**Control of the mean nearest-neighbour distance of Li2SO4 (P2_1/c) by share of S replaced by Se**

We searched for the share of S replaced by Se at which the mean nearest-neighbour distance of Li2SO4 (P2_1/c) equals 1.6155 Å to within 0.0060 Å. All runs used PBEsol as implemented in the unnamed code. The accessible settings are restricted to 0, 25, 50, 75 and 100 %.

The initial run at 75 % resulted in 1.7014 Å. The result exceeded the target. A second run at 50 % was needed to see which way to move, and it gave 1.6715 Å. Drawing a straight line through the last two results gives about 3 % for the target. The closest setting available, 0 %, gave 1.6123 Å. This meets the tolerance. In total, the search required three runs.